### Which biaxial strain in the (0001) plane gives AlN (wurtzite) the effective hole mass we want

Goal: find the biaxial strain in the (0001) plane at which the effective hole mass of AlN (wurtzite) is 0.88 mₑ, give or take 0.01 mₑ. The calculations are done with PBE+D3(BJ) in VASP. Only a fixed set of settings is available for runs, namely -2, -1, 0, +1 and +2 %.

Starting at 0 %, we get 0.67 mₑ. That falls short of the target. To see which way to go we need a second run, at +1 %, and it gives 0.66 mₑ. The last step went the wrong way, so the next run is on the other side, at -1 %. It gives 0.78 mₑ. A linear estimate from the last two runs gives about -2.7 %. The nearest setting we can use is -2 %, and it gives 0.88 mₑ. The target of 0.88 mₑ is met within the tolerance, and the search ends here.